We look for the biaxial strain in the (001) plane that gives AlAg2BS4 (I-4) a mean nearest-neighbour distance of 2.1443 Å, within 0.0009 Å. Each run is a MACE-MPA-0 calculation in MACE. Runs were possible at a fixed set of settings only. These were -1.5, -0.75, 0, +0.75 and +1.5 %.

The search begins at 0 %, with a result of 2.1488 Å. It is known that stretching a crystal usually moves its atoms apart. With the value too high, the search turns to −1.5 %. The result there is 2.1405 Å.

Draw a straight line through the last two points. It reaches the target near −0.81 %. At −0.75 %, the nearest option, the result is 2.1445 Å. This is close enough to the target of 2.1443 Å. The search stops after three runs.